Task: search 13 crystals that contain nitrogen for a band gap of 3.60 eV within 0.10 eV, running PBE+D3 in VASP 6.6.1 for one candidate at a time. All crystal structures had first been relaxed with PBE.

The candidates, with their known mean atomic mass:

| candidate | mean atomic mass (u) |
|---|---|
| Mg6Zn2CN (P4/mmm) | 30.26 |
| Al2GaN3 (Cm) | 27.62 |
| Mg6Zn2BN (P4/mmm) | 30.14 |
| Si3N4 (P6_3/m) | 20.04 |
| InAlN2 (P3m1) | 42.45 |
| Al4GaBN6 (Cm) | 22.71 |
| Mg6Zn2GaN (P4/mmm) | 36.03 |
| AlGa3In2N6 (Pm) | 45.82 |
| ZnSiN2 (R3m) | 30.37 |
| Ga3AsN2 (I-4m2) | 52.02 |
| AlInAsN (Pmm2) | 57.68 |
| Sn3N4 (P6_3/m) | 58.88 |
| SrCaNCl (R3m) | 44.29 |

For crystals that contain nitrogen, earlier results show that those with a higher mean atomic mass mostly have a smaller band gap, so the choice follows mean atomic mass. The first candidate is Ga3AsN2, with a band gap of 0.00 eV. Too low, so the next pick has a lower mean atomic mass: Al4GaBN6, 22.71 u, giving 3.73 eV. The result is above the target, so we move to a higher mean atomic mass and take Al2GaN3, at 27.62 u. Result: 3.19 eV. The results so far and the rule guiding the search place the mean atomic mass of the wanted crystal between 22.71 u and 27.62 u. No untried candidate lies in this range, so the search ends without a match. The closest result was that of Al4GaBN6, at 3.73 eV.